Looking among point defects in crystals that contain carbon for a given change in volume per atom

We want to find, among 8 point defects in crystals that contain carbon, a crystal whose change in volume per atom is 1.62 %, allowing 0.10 %. The change in volume per atom is calculated for one candidate after another with PET-OMat-S in UPET.

Earlier calculations give the distance to the site's neighbours of each candidate, as listed below.

\begin{tabular}{lrrr}
\hline
candidate & crystal structure & defect & mean distance to neighbours (Å) \\
\hline
Si2Ge3Sn2C & Pm & 12.5\% Sb & 2.389 \\
GeCS4 & I-4 & Al-doped, cell of 30 atoms & 2.297 \\
Zr2CS & P6\_3/mmc & B-doped, cell of 32 atoms & 2.366 \\
Si6SnC & P-42m & 4.17\% In & 2.600 \\
B13C2 & R-3m & 7.69\% N & 1.782 \\
TiMoCN & P3m1 & W-doped, cell of 36 atoms & 2.186 \\
Al6C3N2 & R-3m & Fe-doped, cell of 44 atoms & 1.884 \\
TaNbC2 & P-3m1 & Bi-doped, cell of 32 atoms & 2.361 \\
\hline
\end{tabular}

We are guided by earlier results for point defects in crystals that contain carbon, in which those with a larger distance to the site's neighbours mostly show a larger change in volume per atom.

The search begins with B13C2 with 7.69% N, whose change in volume per atom turns out to be -2.39 %. We are below the target, so we move to a larger distance to the site's neighbours and take Si2Ge3Sn2C with 12.5% Sb (2.389 Å). The result is 0.47 %. Too low. The next candidate, Si6SnC with 4.17% In, has a larger distance to the site's neighbours of 2.600 Å and gives 1.66 %. With this crystal the target of 1.62 % is met, and the search ends after three runs.